# TiNb3O8 (Cmmm): choice of strain along [010] under uniaxial stress for a target density of states near the Fermi level

For TiNb3O8 (Cmmm), the strain along [010] under uniaxial stress is varied until the density of states near the Fermi level comes within 0.01 states/eV per atom of 0.56 states/eV per atom. All runs use PBE in GPAW. Calculations can be run at -4.5, -3, -1.5 and 0 % and at no other settings.

At 0 %, the first result is 0.53 states/eV per atom.

The search began at the end of the range. That first value was too low. So the remaining settings all lie on one side. Next comes -1.5 %, which gives 0.56 states/eV per atom. The search ends here, after two runs. The result is within the tolerance.